This search looks for the biaxial strain in its plane at which the band gap of Ga6Te3Se2S (single layer) hits 1.06 eV to within 0.02 eV, using LDA as implemented in CP2K 2026.2. We did not relax the structures again here. They come from an earlier relaxation with PBE. The setup allows runs at 0, +1, +2 and +3 % and at nothing in between.

We start at 0 % and get 1.38 eV. Because the first run already used an extreme setting and its value was too high, the search can only move in one direction. We tried +1 % next, which gives 1.34 eV. The value moved toward the target but did not reach it, so we push on to +2 %. The result is 1.20 eV. From the last two runs, a straight line predicts the target at roughly +3.0 %. The nearest setting on offer is +3 %. It yields 1.05 eV. This is within the tolerance, and the search is complete after four runs.

For reference, here are all the runs from this entry, in the order they were done.

```
strain (%)  band gap (eV)
0                    1.38
1                    1.34
2                    1.20
3                    1.05
```